Finding the biaxial strain in the (001) plane that gives WMoO6 (P2_1/m) the right density

To settle which biaxial strain in the (001) plane yields a density of 6.055 g/cm³ for WMoO6 (P2_1/m), within 0.004 g/cm³, a series of rev-vdW-DF2 calculations was run in VASP 6.6.1. Because runs can only be performed at -1, 0, +1 and +2 %, the question comes down to choosing among these settings.

The search begins at 0 %, where the result is 6.120 g/cm³. So far the result is too high. Physics offers a guide here: stretching a crystal usually lowers its density. Following that hint, the next run uses +2 % and yields 6.056 g/cm³. This is within the tolerance of the target value, so no further runs are needed.